Finding the biaxial strain in the (100) plane at which MgZnCl4 (C2/m) reaches a target band gap

We want the biaxial strain in the (100) plane at which MgZnCl4 (C2/m) has a band gap of 4.20 eV, give or take 0.02 eV. To find it we run PBE+D3(BJ) calculations with GPAW. Now, runs can be done at 0, +1.2, +2.4 and +3.6 %, but not at any other setting.

The first run is at 0 %, and it comes out at 4.40 eV.

The first run lay at the limit of the available settings, and its value is too high. Of the settings left, +1.2 % is taken next. The result is 4.32 eV.

We're heading in the right direction, just not far enough yet. Going on to +3.6 % gives 4.04 eV.

The linear estimate from the last two runs is about +2.2 %. We take +2.4 %, as close as we can get, which gives 4.21 eV.

So we have hit the target of 4.20 eV within the tolerance, and it took four runs in total.